Control of volume per atom in ZnSn2O3 (C2/m) by biaxial strain in the (001) plane

For ZnSn2O3 (C2/m), the biaxial strain in the (001) plane is varied until the calculated volume per atom equals 17.17 Å³ within 0.05 Å³. All runs use r2SCAN in VASP. Calculations are available only at the following settings: 0, +1, +2 and +3 %.

The starting point is +2 %. The result there is 16.84 Å³.

The value so far is too low. Since stretching a crystal usually gives it more volume, the next run uses +3 %, which gives 17.17 Å³. The result is close enough to the target, and the search stops after two runs.